**A search through crystals that contain sulfur for a given minimum direct gap**

The task is to find a crystal among 10 crystals that contain sulfur whose minimum direct gap is 1.82 eV. A deviation of 0.06 eV is allowed. We calculate one candidate after another with PBEsol in FLEUR MaX-R8.1. Structure relaxation was done separately, with r2SCAN. The table below lists the candidates with their known mean atomic mass.

| candidate | mean atomic mass (u) |
|---|---|
| Mg2TeS (R-3m) | 52.1 |
| ZnCdSeS (Pmm2) | 72.2 |
| TiPbSO2 (P4/mmm) | 63.8 |
| TlBiS2 (R-3m) | 119.4 |
| Cd4Se3S (P3m1) | 89.8 |
| NaTlS2 (R-3m) | 72.9 |
| CdPbSeS (P3m1) | 107.7 |
| HfSF2 (P4/mmm) | 62.1 |
| ZnBeS2 (R3m) | 34.6 |
| Mg5Se4S (Immm) | 46.9 |

Earlier data on crystals that contain sulfur help here. In these, the minimum direct gap is mostly smaller where the mean atomic mass is higher. This tells us which candidate to try.

We begin with TlBiS2, which gives 0.38 eV.

Too low. We move to a lower mean atomic mass and choose NaTlS2 (72.9 u). The result is 0.86 eV.

We are below the target. Next is Mg5Se4S, with a lower mean atomic mass of 46.9 u. Its result is 1.78 eV.

This is the crystal we were looking for. The search stops here.